**Selection from crystals that contain caesium by band gap**

The task is to find, among 16 crystals that contain caesium, a crystal with a band gap of 6.214 eV, within 0.300 eV. Candidates are calculated one at a time with mBJ in VASP 6.6.1. The crystal structures had been relaxed beforehand with PBE. The candidates and their known mean atomic mass are as follows.

```
candidate	mean atomic mass (u)
CsRbCd2F6 (Fm-3m)	55.72
Cs2KGaF6 (Fm-3m)	48.86
CsGaSe3 (P2_1/c)	87.91
Cs2NaGaF6 (Fm-3m)	47.25
CsBSe3 (P2_1/c)	76.13
CsClO3 (R3m)	43.27
Cs2CdAu4S4 (Ibam)	117.67
CsLiAu2S2 (C2/m)	99.65
CsHf2AlS5O (Amm2)	69.32
CsAuF2 (R-3m)	91.97
Cs2NiPd2Se4 (Fmmm)	94.80
Cs2RbGaF6 (Fm-3m)	53.50
CsRbMg2F6 (P-6m2)	38.10
Cs2Ni2PdSe4 (C2/m)	89.50
CsAlH4 (Pnma)	27.32
CsLi2AuS2 (C2/m)	67.98
```

Earlier results for crystals that contain caesium show that a higher mean atomic mass mostly comes with a smaller band gap. This trend guides the choice of candidates. Candidate 1 is Cs2NiPd2Se4, and the result is 1.230 eV. The value lies below the target, so Cs2RbGaF6, whose mean atomic mass is lower at 53.50 u, is calculated next. It gives 8.869 eV. A linear estimate based on the last two results points to a mean atomic mass of about 67.85 u, and CsLi2AuS2, the nearest remaining candidate at 67.98 u, yields 3.795 eV. Drawing a straight line through the two latest results gives a mean atomic mass of roughly 61.08 u. Among the candidates left, CsRbCd2F6 (55.72 u) is closest and gives 6.281 eV. CsRbCd2F6 meets the target with 6.281 eV, after four runs.